## Required biaxial strain in the (0001) plane for a given band gap of AlN (wurtzite)

For AlN (wurtzite) I looked for the biaxial strain in the (0001) plane that gives a band gap of 3.86 eV, accepting a deviation of up to 0.02 eV. The calculations were done with PBEsol in Quantum ESPRESSO. The settings open to me are -1, -0.5, 0, +0.5 and +1 %. Nothing in between can be run.

The first run, at +0.5 %, gives 3.97 eV. That is too high, and one run does not tell me which direction to go, so I tried -0.5 % next. It gives 4.18 eV. The straight line through the last two results meets the target at about +1.02 %. At +1 %, the closest setting, the result is 3.87 eV. That meets the target within tolerance. I ended the search after three runs.